We determine the pressure at which the change in volume per atom of Ni2SbAs (P-6m2) reaches −1.482 %, within 0.200 %, using PBEsol+SOC calculations in the unnamed code. Calculations are available only at 2, 4, 6 and 8 GPa.

At 4 GPa, the first calculation yields −2.640 %. Since the result falls short of the target and the direction of change is not yet known, a second run follows at 8 GPa, yielding −4.924 %. A straight line through the two most recent points meets the target near 2.0 GPa. The run at 2 GPa, the nearest possible setting, yields −1.371 %. This result lies within the tolerance, which ends the search after three runs.